Which of the crystals that contain aluminium has the wanted effective electron mass?

Here the question is which of 11 crystals that contain aluminium has an effective electron mass of 0.36 mₑ, within 0.01 mₑ. To answer it, I calculate the effective electron mass with r2SCAN in VASP, one crystal at a time.

From earlier calculations I already know the band gap of each candidate:

<table>
<tr><th>candidate</th><th>structure</th><th>band gap (eV)</th></tr>
<tr><td>Al3InO6</td><td>Cm</td><td>4.0</td></tr>
<tr><td>Al2GaBiAs2</td><td>I-4m2</td><td>0.7</td></tr>
<tr><td>Al2Ge2O7</td><td>C2/c</td><td>4.4</td></tr>
<tr><td>AlCdSbS</td><td>R3m</td><td>0.6</td></tr>
<tr><td>AlIn3Sb2P2</td><td>C2</td><td>0.4</td></tr>
<tr><td>Al4SbAs3</td><td>P3m1</td><td>1.0</td></tr>
<tr><td>AlInB2N4</td><td>Pm</td><td>1.3</td></tr>
<tr><td>Al4Ga2As3P3</td><td>Pm</td><td>1.6</td></tr>
<tr><td>ScAlN2</td><td>P4/mmm</td><td>1.1</td></tr>
<tr><td>YAlBN3</td><td>P3m1</td><td>1.9</td></tr>
<tr><td>AlIn3N4</td><td>Pc</td><td>0.8</td></tr>
</table>

Earlier results on crystals that contain aluminium link a larger band gap to a larger effective electron mass in most cases, and I rely on that when picking candidates.

The first candidate is AlCdSbS. Its effective electron mass comes out as 0.16 mₑ. Too low, so the next candidate should have a larger band gap. I pick YAlBN3, with 1.9 eV, which gives 0.26 mₑ. Since the value is too low, I choose a crystal with a larger band gap, namely Al3InO6 at 4.0 eV. Its result is 0.36 mₑ. This candidate is the one I wanted, found after three runs.